The task is to find, among 9 silicon-doped crystals that contain carbon, one whose gap between filled and empty levels is 3.931 eV within 0.200 eV. Candidates are calculated one by one with r2SCAN, using VASP.

For every candidate the change in volume per atom is already known from earlier calculations. The table below collects these values.

| candidate | crystal structure | defect | change in volume (%) |
|---|---|---|---|
| Y2CS | R-3m | Si-doped, cell of 28 atoms | 3.32 |
| CuCSN | P6_3mc | Si-doped, cell of 32 atoms | 1.39 |
| Al4C3 | R-3m | Si-doped, cell of 28 atoms | -1.23 |
| Y2CN2O2 | P6_3/mmc | Si-doped, cell of 42 atoms | 1.78 |
| ScAl3C3 | P6_3/mmc | Si-doped, cell of 42 atoms | -0.75 |
| Na2MgC2O6 | R-3 | Si-doped, cell of 44 atoms | 2.20 |
| GeC7 | P-43m | Si-doped, cell of 64 atoms | -0.52 |
| C | diamond | Si-doped, cell of 32 atoms | 5.06 |
| Ag2CO3 | P2_1/m | Si-doped, cell of 36 atoms | 1.58 |

In the search that follows, one guide is the trend seen earlier for silicon-doped crystals that contain carbon: where the change in volume per atom is larger, the gap between filled and empty levels is mostly larger as well.

1. Calculated first, Si-doped Y2CN2O2 has a gap between filled and empty levels of 2.425 eV.
2. This is too low, so a crystal with a larger change in volume per atom comes next: Si-doped Y2CS, with 3.32 %. It gives 0.000 eV.
3. Contrary to the rule of thumb, Si-doped Y2CS lies further from the target than the previous candidate. The change in volume per atom alone does not decide the outcome, and the search goes on. Since the value falls short of the target, the search moves to Si-doped C, whose change in volume per atom of 5.06 % is larger. Its result is 3.953 eV.

Since this falls within the tolerance, the search is complete and this crystal is the answer.